The task is to find the strain along [010] under uniaxial stress at which Ba2Bi2Se3O2 (C2/m) has a volume per atom of 26.77 Å³, to within 0.02 Å³. The calculations use PET-MAD-S 1.6 in UPET 0.3.1. The choice of settings is limited to -1.5, -0.75, 0, +0.75 and +1.5 %.

Starting at 0 % gives 26.93 Å³.

The value so far is too high. Since stretching a crystal usually gives it more volume, the next run uses −0.75 %. It gives 26.85 Å³.

The linear estimate from the last two runs is about −1.50 %. We use the closest setting, −1.5 %, and get 26.77 Å³.

With 26.77 Å³ at −1.5 %, the target of 26.77 Å³ is met after three runs.

The table gives each of these runs in the order in which they were carried out.

| strain (%) | volume per atom (Å³) |
|---|---|
| 0 | 26.93 |
| −0.75 | 26.85 |
| −1.5 | 26.77 |